**Adjusting strain along [010] under uniaxial stress to reach a set density for W2S3O3 (Cmm2)**

Calculations with PBE+D3(BJ) in the unnamed plane-wave code serve to determine the strain along [010] under uniaxial stress at which W2S3O3 (Cmm2) reaches a density of 4.694 g/cm³, within 0.007 g/cm³. The accessible settings are limited to -1, -0.5, 0, +0.5 and +1 %, and no intermediate values can be run.

The first run, at +0.5 %, gives 4.770 g/cm³.

Since the value is too high and a single run gives no direction, a second run follows at 0 %, giving 4.733 g/cm³.

Drawing a straight line through the last two results points to about −0.53 %. At −0.5 %, the nearest setting available, the result is 4.696 g/cm³.

That result lies within the tolerance, so the search stops here after three runs.

In order of execution, the runs discussed so far are summarized below.

| strain (%) | density (g/cm³) |
|---|---|
| 0.5 | 4.770 |
| 0 | 4.733 |
| −0.5 | 4.696 |